For HfFe6Ge6 (P6/mmm), we search for the biaxial strain in the (10-10) plane that brings the net spin moment per atom to 0.557 μB, within 0.004 μB. Each run uses PBEsol in VASP 6.6.1. The available runs use -2.4, -1.6, -0.8 and 0 %, and nothing lies in between.

The search begins at 0 %, which gives 0.600 μB. The search starts at the end of the available range, but the value there is too high. As a result, every remaining candidate lies on one side, and −0.8 % comes next. It yields 0.583 μB. We continue in the same direction to −1.6 %, since the last step did not go far enough. The result is 0.558 μB. This lies within the tolerance, so the search stops after three runs.